This entry tracks a search for the strain along [0001] under uniaxial stress that brings the transverse strain of Mn2NiCuSb2 (R3m) to 0.454 %, within 0.040 %, using PBEsol calculations in VASP. Bear in mind that we can only look at -1.6, -0.8, +0.8 and +1.6 %, since those are the settings for which runs can be done here.

Starting from -0.8 %, the first result is 0.225 %.

The value so far is too low. Since a crystal that is stretched in one direction usually shrinks across it, the next setting to try is -1.6 %, which gives 0.453 %. With 0.453 % at -1.6 %, the target of 0.454 % is met. In total the search used two runs.